# Dependence of the band gap of SnS2 (P6_3mc) on pressure

For SnS2 (P6_3mc), the pressure is sought that gives a band gap of 0.58 eV to within 0.03 eV. Each setting is evaluated with rev-vdW-DF2 in Quantum ESPRESSO 7.5. Calculations are available only at 0, 2, 4, 6 and 8 GPa, so the question can be answered only for these settings.

At 0 GPa, the initial calculation yields 0.98 eV. Because the opening run at the extreme end of the range already produced a value above the target, the search could move in one direction only. At 2 GPa the result was 0.74 eV. From a straight line through the latest two points, the target is expected at about 3.3 GPa. The next run therefore uses 4 GPa, the closest available setting, and yields 0.59 eV. This lies within the tolerance, and the search ends.

A complete record of the runs, in the order they were made, is given below.

```
pressure (GPa)  band gap (eV)
0                        0.98
2                        0.74
4                        0.59
```